The task here is to pick out, from 12 crystals with the spinel structure that contain oxygen, one with a lattice parameter a of 8.23 Å to within 0.03 Å. The lattice parameter a is calculated one crystal after another, using PBE+U in VASP.

Known mean atomic mass for all candidates:

```
candidate,mean atomic mass (u)
AlNi2O4,30
Fe2CoO4,34
FeNi2O4,34
Cr2AuO4,52
Mn2GaO4,35
Cr2CdO4,40
MnPt2O4,73
GaFe2O4,35
Cr2AgO4,39
CoRh2O4,47
EuY2O4,56
Cr2CuO4,33
```

Past results on crystals with the spinel structure that contain oxygen point one way. A higher mean atomic mass usually comes with a larger lattice parameter a, and that helps decide what to try.

I started with Cr2AgO4, which gives a lattice parameter a of 8.73 Å.

The result is above the target, so the next candidate should have a lower mean atomic mass. AlNi2O4 has 30 u and comes out at 8.21 Å.

This crystal fits the target of 8.23 Å. The search ends here.